## The band gap of crystals that contain nitrogen and the selection of a candidate

We looked for a crystal with a band gap of 1.5 eV, within 0.1 eV, among 12 crystals that contain nitrogen. Each candidate was calculated in turn with LDA in GPAW 26.7.0. Relaxation of the crystal structures had been carried out earlier, with PBEsol. Before the search, the mean atomic mass of every candidate was available. These values are listed in the table that follows.

| candidate | structure | mean atomic mass (u) |
|---|---|---|
| Al2Ga5InN8 | I-4m2 | 39.34 |
| Al2GaN3 | Cm | 27.62 |
| ZnSiN2 | Pna2_1 | 30.37 |
| Ga3Sb2N | I-4m2 | 77.78 |
| Y2Sc2AlInN6 | P2/m | 41.13 |
| YSc4InN6 | Pm | 38.97 |
| GeSn5N8 | Pm | 55.59 |
| Mn3N | P-6m2 | 44.71 |
| Al2Ga3InN6 | P3m1 | 38.50 |
| Al5InN6 | P3m1 | 27.81 |
| Au2HgN | P4/mmm | 152.13 |
| Zr2TaC2N | P3m1 | 66.90 |

In choosing among the candidates, use was made of earlier results for crystals that contain nitrogen: those with a higher mean atomic mass had mostly shown a smaller band gap.

The first crystal calculated was Au2HgN. Its band gap came out at 0.0 eV.

This was too low, so a crystal with a lower mean atomic mass was taken next: Ga3Sb2N, whose mean atomic mass was 77.78 u. It gave 0.0 eV.

The result fell short of the target, and a candidate with a lower mean atomic mass was chosen, YSc4InN6 at 38.97 u. This gave 0.5 eV.

Since the result was too low, the search moved to Al2GaN3, a crystal with a lower mean atomic mass of 27.62 u. Its value was 3.4 eV.

By a linear estimate through the last two results, the target lay at a mean atomic mass of about 35.06 u. Of those not yet calculated, Al2Ga3InN6, at 38.50 u, came closest. It gave 1.1 eV.

The value lay below the target. The next candidate therefore had a lower mean atomic mass: Al5InN6, with 27.81 u, which gave 1.5 eV.

The crystal examined last was accordingly the one being looked for.